This section looks for a band gap of 2.23 eV among 12 crystals of space group I-4m2, with a tolerance of 0.09 eV. Calculations use HSE06 in the unnamed plane-wave code and are done one by one. The geometries used here come from a prior r2SCAN relaxation. The table below gives the known mean atomic mass for each candidate.

| candidate | mean atomic mass (u) |
|---|---|
| ZnGaCuIr | 97.7 |
| In2AgAsSe2 | 95.1 |
| Ga2CuPSe2 | 65.3 |
| LaCuAuGe2 | 108.9 |
| Ga2AgAsSe2 | 80.0 |
| GaIn2Sb3 | 110.8 |
| Al2CuPSe2 | 51.1 |
| Zr2SiGeO8 | 34.3 |
| SrZnAu5 | 162.5 |
| In2CuPSe2 | 80.4 |
| InNiAu2 | 141.9 |
| AlGa2In2N5 | 46.6 |

Earlier data on crystals of space group I-4m2 show a trend. A higher mean atomic mass mostly comes with a smaller band gap.

We start with InNiAu2, which gives 0.00 eV.

Too low. Next is ZnGaCuIr, whose mean atomic mass is lower at 97.7 u. The result is 0.00 eV.

To bring the value up, a crystal with a lower mean atomic mass is chosen. This is AlGa2In2N5 (46.6 u), which gives 1.97 eV.

Drawing a straight line through the last two results gives a mean atomic mass near 39.9 u. Next is Zr2SiGeO8, with 34.3 u. It gives 6.45 eV.

The search stopped after four runs. According to the results and the search rule, the wanted mean atomic mass lies between 34.3 u and 46.6 u. No untried candidate has a mean atomic mass in this range. The closest result was 1.97 eV, for AlGa2In2N5.